**Picking a crystal by work function from among films that contain silicon**

Which of these 10 films that contain silicon has a work function of 4.9 eV? We accept anything within 0.1 eV and check candidates one by one with PBE calculations in Quantum ESPRESSO.

From earlier calculations, we already know the mean nearest-neighbour distance of each candidate:

```
candidate       crystal structure    film  mean nearest-neighbour distance (Å)
MoSiGe(010)                P2_1/m   6.8 Å                                 2.51
ScNi2Si2(100)              I4/mmm   7.6 Å                                 2.36
NbSi2(0001)                P6_422   4.4 Å                                 2.59
Pt2SiGe(010)               P2_1/m   5.5 Å                                 2.42
RuSi(110)               CsCl type  16.6 Å                                 2.50
ZrHfSi4(100)                 Pmma   7.3 Å                                 2.53
CaSi(001)                    Cmcm   7.8 Å                                 2.75
MnCoSi(100)                  Pnma  11.4 Å                                 2.32
CoAuSi4(11-20)               R-3m   5.9 Å                                 2.31
Ti2SiGe(100)                 C2/m   4.4 Å                                 2.63
```

Earlier results give a useful rule for films that contain silicon: where the mean nearest-neighbour distance is larger, the work function is mostly smaller. We let this guide the choice. The first candidate is NbSi2(0001), which gives 4.3 eV. This is below the target. The next crystal is Pt2SiGe(010), whose mean nearest-neighbour distance of 2.42 Å is smaller. It gives 4.7 eV. Linearly, the last two results point to a mean nearest-neighbour distance near 2.33 Å. The closest candidate still open is MnCoSi(100) at 2.32 Å, which gives 4.1 eV. MnCoSi(100) doesn't follow the rule of thumb, since its result lies further from the target. So there is more to it than the mean nearest-neighbour distance. As the result falls short of the target, CoAuSi4(11-20), with a smaller mean nearest-neighbour distance of 2.31 Å, is calculated next and gives 4.8 eV. This result is close enough to 4.9 eV, which makes it the crystal we were after.